The task is to find, among 9 crystals that contain tin, one whose effective electron mass is 0.44 mₑ within 0.02 mₑ. Calculations use rVV10 in the unnamed plane-wave code, one crystal at a time.

For each candidate, the band gap from earlier calculations is as follows.

| candidate | band gap (eV) |
|---|---|
| SnHCl2 (P2_1/c) | 2.79 |
| BaSnO2 (Cmc2_1) | 1.36 |
| GeSnO2 (Cmc2_1) | 1.51 |
| Si3Ge2SnC6 (P-62m) | 1.20 |
| Ge2SnPbSe3S (Cm) | 0.73 |
| GeSnBr4 (P4/nmm) | 1.37 |
| SnPbF4 (P4/nmm) | 3.31 |
| Sn2SeS (Amm2) | 0.45 |
| GeSnS2 (P4mm) | 0.45 |

Guide for crystals that contain tin, from earlier results: a larger band gap mostly comes with a larger effective electron mass.

The first candidate is Sn2SeS. Its effective electron mass comes out at 0.22 mₑ. Too low, so next is BaSnO2, with its larger band gap (1.36 eV). It comes out at 0.51 mₑ. On a straight line through the last two points, the target lies near a band gap of 1.14 eV. Si3Ge2SnC6 (1.20 eV) is nearest and yields 0.46 mₑ. That matches the target of 0.44 mₑ, so this is the crystal sought. The search ends after three runs.